Question: at which pressure does the minimum direct gap of AlB3N4 (Imm2) reach 2.697 eV, within 0.005 eV? Calculations with PBE+D3(BJ) in ABINIT answer it. Only the settings 0, 0.5, 1, 1.5 and 2 GPa are available for runs.

Starting at 0 GPa, the result is 2.725 eV. The value from the first run, taken at an end of the range, is too high. This leaves the settings on one side only, and 1 GPa comes next, giving 2.667 eV. The last two runs give a linear estimate of about 0.48 GPa. At 0.5 GPa, the nearest available setting, the result is 2.694 eV. That is within the tolerance. The search stops here, after three runs.